Target: a transverse strain of 0.32 % for TiMoSi4 (F222), within 0.03 %. Variable: strain along [100] under uniaxial stress. Method: PBEsol in VASP. Runs are available only at -2, -1, +1 and +2 %.

Starting at +2 %, the calculation gives -0.31 %. A crystal that is stretched in one direction usually shrinks across it. With the value too low, the next run uses -1 % and gives 0.17 %. A straight line through the last two runs reaches the target at about -1.9 %. The nearest available setting, -2 %, gives 0.34 %. This is within tolerance. The search ends.